We look for the share of B replaced by Al at which B2AsP (P-4m2) has a lattice parameter a of 3.32 Å, within 0.03 Å. All runs use PET-OMat-S in UPET. Only the settings 0, 25, 75 and 100 % are available for runs.

Run 1 at 25 % gives 3.50 Å. This is too high, and one run does not show which way to go, so a second run follows at 75 %. It gives 3.82 Å. The last step moved away from the target. At 0 %, on the other side, the result is 3.31 Å. This is close enough to the target, and the search ends after three runs. By interpolation, the value would be exactly 3.32 Å at about 1.3 %.